At what strain along [110] under uniaxial stress does GaAs (zinc blende) reach a mean nearest-neighbour distance of 2.4393 Å, within 0.0006 Å? Calculations with Tersoff in LAMMPS 22 Jul 2025 can answer that, as follows. Of all the settings one might want, only -1.5, -1, -0.5 and 0 % can actually be computed.

Starting at 0 %, the calculation gives 2.4477 Å. So far the result is too high, and because stretching a crystal usually moves its atoms apart, the search moves to -0.5 %. That run gives 2.4436 Å.

Fitting a straight line to the last two runs gives roughly -1.02 %. Taking the nearest available setting, -1 %, the result is 2.4394 Å. That is within tolerance of the target, so the search stops here.